We want to find, among 13 films with (110) faces that contain antimony, a crystal whose surface energy is 0.55 J/m², allowing 0.03 J/m². The surface energy is calculated for one candidate after another with PET-OMAD-S in UPET 0.3.1. Before choosing, we list the mean nearest-neighbour distance of each candidate, which earlier calculations have already provided.

| candidate | crystal structure | film | mean nearest-neighbour distance (Å) |
|---|---|---|---|
| ZnSnSb2(110) | I-42d | 6.7 Å | 2.6644 |
| AlGaInSb2P(110) | C222_1 | 11.5 Å | 2.5581 |
| CdAgSb(110) | half-Heusler | 9.3 Å | 2.7992 |
| LaSb2(110) | Cmce | 4.5 Å | 2.9813 |
| AlSb(110) | zinc blende | 4.4 Å | 2.6189 |
| TaMo2SbN2(110) | P4mm | 6.5 Å | 2.0477 |
| InSb(110) | zinc blende | 7.0 Å | 2.8187 |
| MgPtSb(110) | half-Heusler | 6.7 Å | 2.6337 |
| ScPdSb(110) | half-Heusler | 6.7 Å | 2.6586 |
| GaSb(110) | zinc blende | 4.3 Å | 2.6016 |
| Na3Sb(110) | Fm-3m | 5.3 Å | 3.0819 |
| Ba2AgSb(110) | Heusler | 5.8 Å | 3.3682 |
| In2SbAs(110) | I-42d | 6.7 Å | 2.6771 |

We are guided by earlier results for films with (110) faces that contain antimony, in which those with a larger mean nearest-neighbour distance mostly show a lower surface energy.

The search begins with LaSb2(110), whose surface energy turns out to be 0.51 J/m². That is too low, so we turn to a crystal with a smaller mean nearest-neighbour distance: InSb(110), whose mean nearest-neighbour distance is 2.8187 Å. It gives 0.44 J/m². InSb(110) did not behave as the rule of thumb predicts, since its result moved away from the target. So the mean nearest-neighbour distance is not everything, and we continue. Since the value is too low, we pick a candidate with a smaller mean nearest-neighbour distance. That is In2SbAs(110), at 2.6771 Å, which yields 0.48 J/m². The straight line through the two most recent results meets the target at a mean nearest-neighbour distance near 2.4293 Å. So AlGaInSb2P(110) is next, at 2.5581 Å, and it gives 0.62 J/m². From a linear estimate based on the last two results, the target lies at a mean nearest-neighbour distance of about 2.6176 Å. The nearest remaining candidate, AlSb(110) with 2.6189 Å, gives 0.55 J/m². With this crystal the target of 0.55 J/m² is met, and the search ends after five runs.